Biaxial strain in the (001) plane as a control on the volume per atom of HfSnO4 (Cmmm)

At which biaxial strain in the (001) plane does the volume per atom of HfSnO4 (Cmmm) come to 12.09 Å³, within 0.02 Å³? We answer this with r2SCAN calculations in VASP. Runs are available at -1, -0.5, 0, +0.5 and +1 % and at no other setting.

At 0 %, the first calculation yields 12.27 Å³.
The value so far is too high. Since stretching a crystal usually gives it more volume, the search moves to -0.5 %, which gives 12.18 Å³.
From the last two runs, a linear estimate puts the target at about -1.00 %. The run at -1 %, the nearest available setting, returns 12.10 Å³.
The value is close enough to the target, so the search concludes after three runs.